At which biaxial strain in the (001) plane does the minimum direct gap of ZnO2 (Pa-3) come to 2.376 eV, to within 0.008 eV? This is answered here by AM05 calculations using SIESTA. Calculations are available only at the settings -4.5, -3, -1.5 and 0 %.

The first run, at 0 %, gives 2.429 eV.

At the outermost setting used in the first run, the value came out too high, which leaves only the settings on one side. Of these, -1.5 % is taken next and gives 2.398 eV.

On a straight line through the last two results the target lies near -2.6 %. This is approximated by -3 %, which gives 2.358 eV.

No available setting gives a result within the tolerance. The target of 2.376 eV lies between the results for -3 % and -1.5 %, which are neighbouring settings, but neither result is close enough. The closest is obtained at -3 %, with 2.358 eV. A straight line between the two results reaches the target at about -2.3 %.